The strain along [100] under uniaxial stress at which LaHfNO2 (I2_12_12_1) has a transverse strain of −0.231 % (tolerance 0.020 %) is determined from a series of SevenNet-l3i5+D3(BJ) calculations with SevenNet. Calculations are available only at -1, -0.5, +0.5 and +1 %.

Run 1: −0.5 %, result 0.116 %.

It is known that a crystal that is stretched in one direction usually shrinks across it. As the value so far is too high, the search continued with +1 %. The result was −0.225 %. This satisfies the tolerance for the target value −0.231 %, and the search ends after two runs.